We are given 11 crystals that contain aluminium and wish to find one whose minimum direct gap lies within 0.20 eV of 2.51 eV. The minimum direct gap is computed for a single candidate at a time, with PBE in SIESTA 5.4.2. It should be borne in mind that the atomic positions and cell shapes come from a prior relaxation with PBEsol. We start from the following table, which gives the known mean atomic mass of each candidate.

| candidate | structure | mean atomic mass (u) |
|---|---|---|
| Sr2TaAlO6 | P4/mmm | 47.92 |
| AlGa2InO6 | Cm | 37.72 |
| YAlO3 | Pnma | 32.78 |
| AlGa2In3N6 | P31m | 49.58 |
| Sc2AlN3 | Cmc2_1 | 26.49 |
| Al4GeO8 | C2/m | 23.73 |
| YSc2Al2N5 | R3m | 30.28 |
| ScAlN2 | R3m | 24.99 |
| Al2S3 | R-3c | 30.03 |
| AlBO3 | R-3c | 17.16 |
| Ga3AlN4 | Amm2 | 36.52 |

Among crystals that contain aluminium, a higher mean atomic mass has mostly gone with a smaller minimum direct gap in earlier results, and this guides which candidate to try. For the first candidate, AlBO3, we obtain a minimum direct gap of 5.99 eV. Too high, so a higher mean atomic mass is wanted. We take Ga3AlN4 (36.52 u), which yields 2.39 eV. This is the crystal that meets the target of 2.51 eV, and we stop after two runs.